Finding the biaxial strain in the plane normal to [001] at which CuAu (P4/mmm) reaches a given shortest interatomic distance

Using r2SCAN in the unnamed code, we search for the biaxial strain in the plane normal to [001] at which the shortest interatomic distance of CuAu (P4/mmm) lies within 0.002 Å of 2.707 Å. In this exercise the calculations can be carried out only at the settings -3.08, -1.4, -0.44 and 0 %, so the answer must be chosen from among these values.

A first calculation at 0 % yields 2.694 Å. With the first setting taken from one end of the range, the value it gives is too low, and so the search can only continue in one direction. Moving on to -1.4 %, we obtain 2.703 Å. The value moved the right way, though not far enough. A run further on, at -3.08 %, gives 2.713 Å. Both neighbouring settings, -3.08 % and -1.4 %, miss the target of 2.707 Å, one from each side, and neither comes within the tolerance. We therefore take the closer, -1.4 %, with 2.703 Å. A linear estimate between the two results suggests that the target would be met at about -2.07 %, a setting not among those available.